### Crystals of three elements screened for a target effective electron mass

Which of 11 crystals of three elements has an effective electron mass of 0.162 mₑ, within 0.020 mₑ? To answer this, the effective electron mass was calculated for one candidate at a time with PBEsol in FLEUR. Prior to computing the properties, each structure was relaxed with PBE.

From earlier calculations, the band gap is already known for every candidate. These values are collected below.

```
candidate  structure  band gap (eV)
B4PN3          P-43m           1.59
AgBiO2          C2/c           1.08
HfTiO4         I-4m2           2.20
RbBiSe2         R-3m           1.00
Na3ICl2        P-3m1           2.85
Cd2TeS         P-4m2           0.34
SrMg2Bi2       P-3m1           0.36
BaLiBi         P-62m           0.49
GePbI4          C2/m           1.04
Ca3In2N4        C2/c           0.79
ScInO3          R-3c           1.82
```

In earlier results for crystals of three elements, a larger band gap usually came with a larger effective electron mass. Candidates were selected with this in mind.

The first candidate is Cd2TeS, with a calculated effective electron mass of 0.051 mₑ. Below target. Next is Ca3In2N4, chosen for its larger band gap (0.79 eV), with the result 0.154 mₑ. Hence this crystal is the one being looked for, and no further candidates need to be examined.